Dependence of the mean nearest-neighbour distance of Si3Ge3N8 (Imm2) on biaxial strain in the (001) plane

This section determines the biaxial strain in the (001) plane for which the mean nearest-neighbour distance of Si3Ge3N8 (Imm2) is 1.839 Å within 0.001 Å. All runs use PET-MAD-S 1.6 in UPET. Runs are available at -1.5, 0, +1.5 and +3 % and at no intermediate or further settings.

The first run, at 0 %, gives 1.850 Å.
The result so far is too high. Since stretching a crystal usually moves its atoms apart, the next run used -1.5 %, which gave 1.839 Å.
This meets the target within the tolerance. The search stops here, with two runs made in total.